One by one, 12 films with (100) faces are calculated with PBEsol in VASP 6.6.1, with the goal of finding a minimum direct gap of 1.669 eV within 0.100 eV. Earlier calculations provide the mean nearest-neighbour distance for all of the candidates, summarised in the table that follows.

```
candidate	crystal structure	film	mean nearest-neighbour distance (Å)
Ga2SeS(100)	Pmn2_1	9.3 Å	2.3148
MgAs2O6(100)	P4_2/mnm	8.9 Å	1.8219
AlGaInAs3(100)	Imm2	4.1 Å	2.4390
Li2GeO3(100)	Cmc2_1	9.6 Å	1.7968
HfO2(100)	–	9 Å, Hf at the surface	2.0424
Zn5Te2Se3(100)	Imm2	8.2 Å	2.4392
HfTiO4(100)	P-42_1m	4.7 Å	1.8549
Y2Sc3N5(100)	C2/m	19.0 Å	2.2031
Pb3TeSeS(100)	I4mm	4.4 Å	2.8534
LiSbTe2(100)	P-42_1m	7.3 Å	2.7403
In3As2P(100)	Imm2	4.3 Å	2.5307
NbCo2SbS2(100)	Pmn2_1	3.6 Å	2.2301
```

Earlier results for films with (100) faces show that those with a larger mean nearest-neighbour distance mostly have a smaller minimum direct gap. This trend guides the choice among the candidates.

The search starts with Li2GeO3(100), whose minimum direct gap is found to be 3.770 eV.

Since the value is too high, we move to a crystal with a larger mean nearest-neighbour distance, namely AlGaInAs3(100) at 2.4390 Å. Its result is 1.422 eV.

The last two results, joined by a straight line, point to a mean nearest-neighbour distance of about 2.3714 Å. We take Ga2SeS(100), whose mean nearest-neighbour distance of 2.3148 Å is closest, and obtain 1.449 eV.

Being below the target, this result leads us to Y2Sc3N5(100), which has a smaller mean nearest-neighbour distance of 2.2031 Å. The calculation returns 0.354 eV.

For Y2Sc3N5(100), the value moved the wrong way despite its mean nearest-neighbour distance, which shows that other factors play a part. The search goes on. As the value is too low, the next candidate should have a smaller mean nearest-neighbour distance. For MgAs2O6(100), with 1.8219 Å, the calculation gives 1.733 eV.

This crystal is therefore the one being looked for, and the search stops.